**Finding the pressure that gives Mg2GeO4 (spinel) the wanted minimum direct gap**

Let's find which pressure brings the minimum direct gap of Mg2GeO4 (spinel) to 3.259 eV, within 0.020 eV. The calculations use WC in GPAW 26.7.0. Runs exist for 0, 3, 6 and 9 GPa. Those are the only settings we can pick from.

At 0 GPa, the first calculation comes out at 3.128 eV. So the opening run was at the edge of the range, and it gave too low a value. There is no room to go further out, which means every remaining candidate is on one side. We take 3 GPa next and get 3.249 eV. So the result falls within the tolerance, and the search is finished after two runs.